Among 11 crystals that contain gallium, one with an effective hole mass of 0.11 mₑ (tolerance 0.02 mₑ) is sought. Candidates are calculated one by one using PBEsol in Quantum ESPRESSO 7.5. Earlier calculations give the following values of band gap for the candidates.

| candidate | band gap (eV) |
|---|---|
| Al2Ga2CdHgTe8 (C2) | 1.145 |
| Al5GaN6 (Amm2) | 2.788 |
| Ga3InAs2P2 (Pmm2) | 0.566 |
| AlGa4InP6 (Cm) | 1.238 |
| Sc4Al3GaN8 (Pm) | 0.615 |
| NaLiGa2Te4 (P-42c) | 0.871 |
| Sc2AlGaN4 (Imm2) | 0.691 |
| Ga2CdO4 (Cc) | 1.021 |
| Al5Ga3N8 (Cm) | 3.198 |
| Al2Ga3Sb5 (Imm2) | 0.486 |
| Sc3GaInN5 (Cm) | 1.012 |

Among crystals that contain gallium, a larger band gap has mostly gone with a larger effective hole mass in earlier results, and the search uses this to choose the next candidate. Run 1: Al5GaN6, 0.52 mₑ. Above target. The next candidate, AlGa4InP6, has a smaller band gap of 1.238 eV and returns 0.28 mₑ. Since the result is above target, Ga3InAs2P2 is chosen for its smaller band gap of 0.566 eV. It gives 0.11 mₑ. That matches the target of 0.11 mₑ, so this crystal is the one sought. The search is complete after three runs.